### Finding the strain along [001] under uniaxial stress at which Ga3Ni5 (Cmmm) has the desired volume per atom

Calculations with r2SCAN, run in VASP, are used to find the strain along [001] under uniaxial stress that gives Ga3Ni5 (Cmmm) a volume per atom of 11.578 Å³ within 0.006 Å³. Runs may be made at -2, -1, 0, +1 and +2 %. No other settings are possible.

The first run, at 0 %, gives 11.512 Å³. It is known that stretching a crystal usually gives it more volume. With the current value too low, this points to +1 % as the next setting, which gives 11.543 Å³. A straight line through the last two runs reaches the target at about +2.1 %. The nearest setting available is +2 %, which gives 11.579 Å³. The result lies within the tolerance of the target value, so the search is complete after three runs.

A summary of the runs, in the sequence in which they were made, is given below.

```json
[
  {"strain (%)": 0, "volume per atom (Å³)": 11.512},
  {"strain (%)": 1, "volume per atom (Å³)": 11.543},
  {"strain (%)": 2, "volume per atom (Å³)": 11.579}
]
```